At what biaxial strain in the (001) plane does the density of LiMnO2 (P-1) come to 4.21 g/cm³, within 0.01 g/cm³? Calculations with PBE in VASP answer this. The available settings are limited to -4.5, -3, -1.5 and 0 %.

The first run, at 0 %, gives 4.12 g/cm³.

Our current value is too low, and stretching a crystal usually lowers its density. The search therefore moves to −1.5 %, which gives 4.21 g/cm³. This is close enough to the target, and no further runs are needed.